Calculations with EAM, performed in LAMMPS, were used to establish at which biaxial strain in the (010) plane the volume per atom of Fe2CoNi3Pd2 (C2/m) came to 12.43 Å³ within a tolerance of 0.02 Å³. The calculations were restricted to -0.8, 0, +0.8 and +1.6 %, and no other settings were available.

The search began at +1.6 %, where the result was 12.56 Å³.

The current value was too high, and because stretching a crystal usually gives it more volume, the search turned to the side this implied. At +0.8 % the result was 12.44 Å³.

The value was within the tolerance, so the search concluded after two runs.